# Finding the pressure that gives Al2Ni2CuPt (P-4m2) the lattice parameter c we want

Our goal here is a lattice parameter c of 5.3019 Å for Al2Ni2CuPt (P-4m2), within 0.0005 Å. We vary the pressure and calculate each setting with r2SCAN in VASP. The runs are limited to 0, 5, 10 and 20 GPa, and nothing in between.

Running first at 0 GPa, we get 5.2989 Å. Starting at an end of the range, we get a value that is too low. That leaves one direction to search in. 10 GPa comes next and gives 5.3034 Å.

If we draw a straight line through the last two points, it reaches the target near 6.7 GPa. We run the closest available setting, 5 GPa, and get 5.3017 Å. That is within the tolerance, so we stop here after three runs.